**Adjusting share of Ba replaced by Ca to reach a chosen density in Ba3PbO (Pm-3m)**

Which share of Ba replaced by Ca brings the density of Ba3PbO (Pm-3m) to 5.33 g/cm³, within 0.07 g/cm³? Calculations with MACE-MPA-0, done in MACE, settle this. Calculations can be done at 0, 33.3, 66.7 and 100 % and at no other setting.

Start at 33.3 %. The run gives 5.78 g/cm³. This is too high. The direction is not yet known, so a second run is made at 0 %. It gives 6.22 g/cm³. From the last two runs, a straight line puts the target at about 67 %. At 66.7 %, the closest setting, the run gives 5.34 g/cm³. This is within the tolerance. The search ends.